Among 13 crystals of space group P3m1, the aim was to find one whose maximum zone-centre phonon frequency without LO shift is 669 cm⁻¹, give or take 20 cm⁻¹. Each candidate was calculated in turn with PBEsol, using VASP. Earlier calculations already give us the bulk modulus for every candidate, listed here:

```
candidate   bulk modulus (GPa)
ZnSiCS                     137
Zr2HfPb3O9                 136
Cd4SeS3                     59
ScAlAs2                     63
Hg4Se3S                     53
CuAg                       135
AlIn2Sb2P                   51
InB2SbP2                    90
MgZn5Se6                    62
NbCrC                      239
ZnCdNF                      82
AlB3AsP3                   125
HfNbW2N4                   345
```

Within crystals of space group P3m1, earlier results point to a higher maximum zone-centre phonon frequency without LO shift for those with a higher bulk modulus in most cases, so I used that as a guide.

1. The search began with CuAg, giving 232 cm⁻¹.
2. With the result too low, I turned to NbCrC, which has a higher bulk modulus (239 GPa), and obtained 670 cm⁻¹.

This crystal fits the target, so no further candidates needed checking.